The aim is to find the biaxial strain in the (001) plane at which the volume per atom of Zn3BiP (Pmm2) reaches 23.21 Å³, within 0.02 Å³, using PBE calculations in GPAW. At present, the calculations can be carried out at 0, +0.8, +1.6 and +2.4 % only.

The first run, at 0 %, gives 22.77 Å³. The value so far is too low. Because stretching a crystal usually gives it more volume, the next run uses +0.8 %, which gives 22.91 Å³.

From the last two runs, a straight line puts the target at about +2.51 %. Closest to that is +2.4 %, with a result of 23.22 Å³. This lies within the tolerance, so the search ends here.

For reference, all runs carried out so far are collected here in the order they were made.

```
strain (%)  volume per atom (Å³)
0                          22.77
0.8                        22.91
2.4                        23.22
```